Target: maximum atomic spin moment of CrCo2Ge (Heusler) equal to 2.279 μB (tolerance 0.005 μB). Varied: biaxial strain in the (110) plane. Method: MVS, VASP. Structure relaxation was carried out with PBEsol prior to the calculations reported here. No runs are provided outside the set -4.5, -3, -1.5 and 0 %.

Starting value: 2.371 μB at 0 %. After the first run, at a boundary setting, the value exceeded the target. The search continues on the one remaining side with -1.5 %, which yields 2.343 μB. From the last two points, a straight line predicts the target at about -4.9 %. Running at -4.5 %, the nearest available value, gives 2.280 μB. That lies within the tolerance, so no further runs are made.